### Finding the share of Sb replaced by P that gives GaSb (zinc blende) a chosen maximum zone-centre vibration frequency

Our task is to find the share of Sb replaced by P for which the maximum zone-centre vibration frequency of GaSb (zinc blende) comes to 351 cm⁻¹, allowing a deviation of 7 cm⁻¹. The calculations are done with PET-OMAD-S in UPET. Runs were not possible at arbitrary settings. We could use 0, 25, 50, 75 and 100 % and no others.

We begin at 75 % and obtain 334 cm⁻¹. That is lower than we want. One run alone does not show which way the setting should change, so a second run follows at 100 %, giving 355 cm⁻¹. That is close enough to the target of 351 cm⁻¹, and no further runs were needed. In total the search took two runs.